# Screening crystals of space group P6_3/mmc for a target elastic constant C44

Which of these 10 crystals of space group P6_3/mmc has an elastic constant C44 of 167 GPa, within 6 GPa? I calculated the elastic constant C44 one candidate at a time with PBEsol in GPAW. Here is the volume per atom for each candidate, taken from earlier calculations.

| candidate | volume per atom (Å³) |
|---|---|
| SiSn | 26.8 |
| AlW3C2 | 12.3 |
| Cs2S | 36.4 |
| Cs2Te | 46.0 |
| KHgSb | 33.7 |
| OsB2 | 8.9 |
| Cs2Se | 39.6 |
| BaLiAs | 26.6 |
| TiAlMo2C2 | 11.9 |
| CsHgSb | 39.3 |

Earlier results for crystals of space group P6_3/mmc show that those with a larger volume per atom mostly have a lower elastic constant C44. That guides which candidate to try. SiSn goes first and comes out at 31 GPa. That's too low, so next is a crystal with a smaller volume per atom: OsB2, at 8.9 Å³. It gives 228 GPa. A straight line through the last two results puts the target at a volume per atom of about 14.4 Å³. Among the remaining candidates, AlW3C2 comes nearest, at 12.3 Å³. It gives 108 GPa. A linear estimate from the two most recent results suggests a volume per atom of approximately 10.6 Å³. The nearest remaining candidate is TiAlMo2C2, with 11.9 Å³, which yields 163 GPa. This result fits, so this crystal is the answer and the search ends.